Finding the strain along [100] under uniaxial stress that gives NaCd (Pmmn) the wanted transverse strain

Calculations with WC in SIESTA 5.4.2 were used to determine the strain along [100] under uniaxial stress for which NaCd (Pmmn) reaches a transverse strain of -0.49 %, within 0.05 %. The available runs are restricted to -2.4, -1.2, +1.2 and +2.4 %, and intermediate settings were not computed.

The first run, at -2.4 %, gives 0.53 %.

Given that a crystal that is stretched in one direction usually shrinks across it, a value that is too high points toward -1.2 %, and the run there gave 0.24 %.

The change was in the right direction but too small, and the next run, at +1.2 %, goes further. It gives -0.19 %.

A straight line through the last two runs reaches the target at about +2.9 %. The nearest available setting is +2.4 %, which gives -0.46 %.

This lies within the tolerance around the target of -0.49 %, so the search ends after four runs.